The pressure at which LuYGaN3 (Imm2) reaches a given lattice parameter a

The question here is what pressure brings the lattice parameter a of LuYGaN3 (Imm2) to 3.280 Å, within 0.003 Å. Runs with PBE in VASP 6.6.1 are used to find it. Calculations exist at 0, 3, 6, 9 and 12 GPa. Settings in between were not run.

A first run is made at 0 GPa. It gives 3.297 Å. The current value is too high, and pressure usually shortens the lattice parameters. The search therefore moves to 6 GPa, which gives 3.263 Å. Drawing a straight line through the last two results puts the target near 3.0 GPa. The closest setting that can be used is 3 GPa, and it gives 3.279 Å. That lies close enough to the target of 3.280 Å, so no further runs are needed.

The table below lists all of the runs described above, in the order in which they were made.

```
pressure (GPa)  a (Å)
0               3.297
6               3.263
3               3.279
```